### A crystal among crystals that contain tantalum with the target formation energy

Here is how I searched 12 crystals that contain tantalum for a formation energy of -3.16 eV/atom, to within 0.05 eV/atom. Each candidate was calculated separately with r2SCAN in the unnamed code.

The mean atomic mass is already known for every candidate, and I list it below.

```
candidate     structure  mean atomic mass (u)
TaPd             P4/nmm                143.69
Zr3TaC4           Pm-3m                 62.83
LuTaS2            P-6m2                105.01
TiTa3Ru2         P4/mmm                132.14
ZrTa3Si4           Pmmm                 93.30
Zr2HfTaNb2N6       P3m1                 67.65
TaAlO4               Pc                 45.32
TaNbRu2          P4/mmm                119.00
Ti2Ta2Si3Ge        Pmm2                 76.81
TiTa2W          Heusler                148.40
TaB2             P6/mmm                 67.52
TiTaC2              R3m                 63.21
```

Earlier results for crystals that contain tantalum show that those with a higher mean atomic mass mostly have a higher formation energy, so I used that to guide my choice.

The first candidate was Zr2HfTaNb2N6. Its formation energy is -1.51 eV/atom.

Too high. Next I took Zr3TaC4, whose mean atomic mass is lower (62.83 u), and got -0.99 eV/atom.

With Zr3TaC4 I ended up further from the target, which the rule of thumb didn't predict. Other factors besides mean atomic mass must matter. I kept going. With the result above the target, I go to a lower mean atomic mass and calculate TaAlO4 (45.32 u). It gives -3.17 eV/atom.

So this is the crystal I was looking for, and I stopped after three runs.